The task is to find, among 11 crystals of space group P3m1, a crystal whose band gap is 2.636 eV to within 0.100 eV. Candidates are computed one by one with mBJ in VASP 6.6.1. Before these calculations, the structures were relaxed using LDA, which is not the method used for the values here.

The mean atomic mass is already known for every candidate and is listed below.

```
candidate  mean atomic mass (u)
Al2InSb3                     89
ScInO3                       42
ZrHfTiO6                     46
Al2InP3                      44
Cd3SeS2                      80
Zn8SeS7                      52
LuScO3                       54
Cd3Te2Se                    112
ScAlInN3                     38
Al2InAs3                     66
ScBiO3                       60
```

The choice is guided by what earlier results show for crystals of space group P3m1, namely that a higher mean atomic mass mostly comes with a smaller band gap. Our first choice is Cd3SeS2. Its band gap is 2.236 eV. The result lies below the target. We therefore move to Al2InAs3, with a lower mean atomic mass of 66 u, and obtain 1.763 eV. This is a step in the wrong direction: Al2InAs3 departs from the target despite the rule of thumb. So the mean atomic mass does not decide everything, and we carry on. To bring the value up, we pick ZrHfTiO6, whose mean atomic mass of 46 u is lower. This yields 3.250 eV. A linear estimate based on the last two results suggests a mean atomic mass of about 54 u. We therefore calculate LuScO3, whose mean atomic mass of 54 u is the nearest remaining, and find 5.097 eV. Here the rule of thumb fails, since LuScO3 moves the result away from the target. We bear in mind that the mean atomic mass is not all that counts and continue. To bring the value down, we pick ScBiO3, whose mean atomic mass of 60 u is higher. This yields 2.726 eV. The search is therefore over: this crystal meets the requirement.